The question is this. At what biaxial strain in the (001) plane does the volume per atom of ZrHfTi2O8 (I-4) reach 11.202 Å³, within 0.030 Å³? We answer it with MACE-MPA-0 calculations in MACE. Calculations can be run at -2.4, -1.2, 0, +1.2 and +2.4 %, and at no other setting.

A first calculation at 0 % gives 11.045 Å³.

The result so far is too low. Physics gives a guide here: stretching a crystal usually gives it more volume. Following it, we choose +1.2 % and obtain 11.197 Å³.

The target is met, so the search finishes.